For BaCl2 (P-62m), the share of Ba replaced by Sr giving a lattice parameter a of 7.9252 Å within 0.0200 Å is located by calculations with PBEsol in VASP. Calculations are available only at the following settings: 0, 33.3, 66.7 and 100 %.

The search starts at 66.7 %, with a result of 7.7808 Å.

This is below the target, and a single run does not show which way to go, so a second run is made at 33.3 %. It gives 7.9185 Å.

This meets the target within the tolerance. In total, two runs were needed.